Screening crystals that contain titanium for a target density of states near the Fermi level

To find which of 8 crystals that contain titanium has a density of states near the Fermi level of 0.707 states/eV per atom within 0.030 states/eV per atom, I calculated the density of states near the Fermi level for one candidate at a time with PBE in CP2K.

Previous calculations have already provided the mean nearest-neighbour distance of all candidates, as shown here:

```json
[
  {"candidate": "TiAlWMo", "structure": "F-43m", "mean nearest-neighbour distance (Å)": 2.73},
  {"candidate": "Ti2CrSi6", "structure": "C222", "mean nearest-neighbour distance (Å)": 2.50},
  {"candidate": "TiTaNb2", "structure": "Pmmm", "mean nearest-neighbour distance (Å)": 2.85},
  {"candidate": "Ti2TaNi3Ge3", "structure": "Amm2", "mean nearest-neighbour distance (Å)": 2.48},
  {"candidate": "TiGa", "structure": "P4/mmm", "mean nearest-neighbour distance (Å)": 2.82},
  {"candidate": "HfTi2TaN4", "structure": "I-4m2", "mean nearest-neighbour distance (Å)": 2.17},
  {"candidate": "TiGa3N4", "structure": "Pm-3m", "mean nearest-neighbour distance (Å)": 2.16},
  {"candidate": "TiMoSi2", "structure": "Pmmm", "mean nearest-neighbour distance (Å)": 2.57}
]
```

Looking at earlier results for crystals that contain titanium, the ones with a larger mean nearest-neighbour distance mostly show a higher density of states near the Fermi level, so the mean nearest-neighbour distance serves as a guide in the choice. First up is TiTaNb2, with a density of states near the Fermi level of 1.680 states/eV per atom. That is too high, so the next candidate should have a smaller mean nearest-neighbour distance: HfTi2TaN4, with 2.17 Å. It gives 0.424 states/eV per atom. Too low. A larger mean nearest-neighbour distance should help, so Ti2TaNi3Ge3 is next, with a mean nearest-neighbour distance of 2.48 Å, and it gives 0.566 states/eV per atom. The linear estimate through the last two runs is a mean nearest-neighbour distance near 2.79 Å. The best match left is TiGa, with 2.82 Å, giving 0.710 states/eV per atom. So this crystal is the one, found after four runs.